### Setting the in-plane stress of IrRuSiGe (P4mm) through the choice of biaxial strain in the (001) plane

The aim is the biaxial strain in the (001) plane that brings the in-plane stress of IrRuSiGe (P4mm) to 3.028 GPa, within 0.300 GPa. Calculations with optB88-vdW in CP2K answer this. Calculations are available only at -1, -0.5, +0.5 and +1 %.

We start at -1 %, which gives -3.331 GPa. As more stretching needs more tensile stress and the result so far is too low, the search moves to -0.5 %, giving -1.651 GPa. A linear estimate from the last two runs puts the target at about +0.89 %. The nearest setting available is +1 %, which gives 2.884 GPa. This is within tolerance of the target, and the search ends.